# Finding the pressure that gives AlN (wurtzite) a target band gap

The question is at which pressure the band gap of AlN (wurtzite) reaches 4.388 eV, within 0.040 eV. I answered it with PBE calculations in Quantum ESPRESSO. All geometries had been relaxed with PBEsol before I ran these calculations. For this I'm restricted to runs at 0, 5, 10 and 20 GPa.

First I tried 0 GPa. That gives 4.196 eV.

A run at one limit of the range gave a value that is too low. The search can only move inward from there. Next comes 5 GPa, with a result of 4.394 eV.

That falls inside the tolerance, and the search took two runs in total.